# Finding a crystal with a given minimum direct gap among crystals of space group R3m

Which of 10 crystals of space group R3m has a minimum direct gap of 1.02 eV, within 0.09 eV? We answer this one candidate at a time. Each calculation uses PBE in GPAW.

The volumes per atom below are taken from earlier calculations, one per candidate.

| candidate | volume per atom (Å³) |
|---|---|
| GeSnTe2 | 30.36 |
| GeSnSe2 | 25.65 |
| Li4Y3GaSe8 | 28.43 |
| AlBN2 | 8.37 |
| K2TaNbO6 | 13.20 |
| Cu3AgSO | 17.22 |
| GeSnS2 | 22.96 |
| SrTiO3 | 12.34 |
| BaSrTi2O6 | 12.90 |
| NbGaC2 | 13.81 |

For crystals of space group R3m, volumes per atom and minimum direct gaps mostly move in opposite directions in earlier results. So a larger volume per atom points to a smaller minimum direct gap. The choice follows this rule. The first candidate is GeSnTe2. Its minimum direct gap comes out as 0.54 eV. This is too low. So a crystal with a smaller volume per atom comes next. That is Li4Y3GaSe8, with a volume per atom of 28.43 Å³. It gives 0.69 eV. A straight line through the last two results puts the target at a volume per atom of about 24.18 Å³. Among those left, GeSnS2 comes nearest, at 22.96 Å³. It gives 0.35 eV. GeSnS2 did not behave as expected. Its value moved away from the target. The volume per atom alone does not decide the result. We continue. As the value is too low, I went on to Cu3AgSO, whose volume per atom of 17.22 Å³ is smaller. The calculation gives 1.06 eV. This crystal meets the target of 1.02 eV. The search stops here.